To establish the biaxial strain in the (001) plane that gives Ru3WO8 (P2/m) a density of 7.98 g/cm³ (tolerance 0.01 g/cm³), a series of PBEsol calculations was performed with SIESTA. Runs are available at 0, +1.5, +3 and +4.5 % and at no other settings.

At 0 %, the initial run gave a value of 8.03 g/cm³. The current result was too high, and given that stretching a crystal usually lowers its density, the appropriate next setting was +1.5 %. This run returned 7.98 g/cm³. The result is within the tolerance, and no further runs were needed. In total the search took two runs.